Exercise: a search through point defects in crystals that contain mercury for a chosen change in volume per atom

In this exercise, we search 15 point defects in crystals that contain mercury for one with a change in volume per atom of 1.908 %, to within 0.200 %. Each candidate is calculated separately with r2SCAN in the unnamed code. From earlier calculations we already know the distance to the site's neighbours of every candidate. Here they are:

| candidate | crystal structure | defect | mean distance to neighbours (Å) |
|---|---|---|---|
| HgReO3 | cubic perovskite | Ga-doped, cell of 40 atoms | 1.984 |
| CdHg2Te2Se | P3m1 | N-doped, cell of 24 atoms | 2.206 |
| In2HgS4 | I4_1/amd | Sn-doped, cell of 28 atoms | 2.649 |
| HgTe | zinc blende | Si-doped, cell of 54 atoms | 2.474 |
| HgPt5P | P4/mmm | Ir-doped, cell of 28 atoms | 2.869 |
| Ga2HgSe4 | I-4 | Br-doped, cell of 35 atoms | 2.772 |
| GaCuHg2Te4 | I-4 | Mg-doped, cell of 40 atoms | 2.785 |
| ZnCdHgS3 | Cm | As-doped, cell of 36 atoms | 2.560 |
| HgS | zinc blende | Pt-doped, cell of 32 atoms | 2.357 |
| ZnHg3Se2S2 | Pmm2 | Br-doped, cell of 32 atoms | 2.926 |
| MgCdHg3S5 | Imm2 | 6.67% Ag | 2.528 |
| ZnHgSeS | Pmm2 | Cl-doped, cell of 32 atoms | 2.784 |
| LaHg | P4/mmm | 25% Cd, +3% biaxial strain in the (001) plane | 3.617 |
| Cd5HgS6 | P3m1 | P-doped, cell of 36 atoms | 2.514 |
| Cu2HgSnSe4 | I-42m | 25% Mn | 2.535 |

To choose the next candidate, we use a trend seen in earlier results for point defects in crystals that contain mercury: those with a larger distance to the site's neighbours mostly have a larger change in volume per atom. The first candidate is MgCdHg3S5 with 6.67% Ag, and its change in volume per atom comes out as −0.501 %. Too low. Next is Br-doped ZnHg3Se2S2, whose distance to the site's neighbours is larger, at 2.926 Å. Its result is 1.938 %. This is within the tolerance, so this crystal is the one we were looking for.